**The in-plane stress of ZnSe (zinc blende) as a function of biaxial strain in the (001) plane**

For ZnSe (zinc blende), we search for the biaxial strain in the (001) plane that gives an in-plane stress of 0.6 GPa within 0.1 GPa. The runs use r2SCAN+D3(BJ) in VASP 6.6.1. Calculations are available only at -1.5, -0.75, +0.75 and +1.5 %.

The search begins at −1.5 %, with a result of −1.3 GPa.

So far the value is too low. The next setting is +0.75 %, chosen because more stretching needs more tensile stress. It gives 0.6 GPa. This value is close enough to 0.6 GPa. The search is complete after two runs.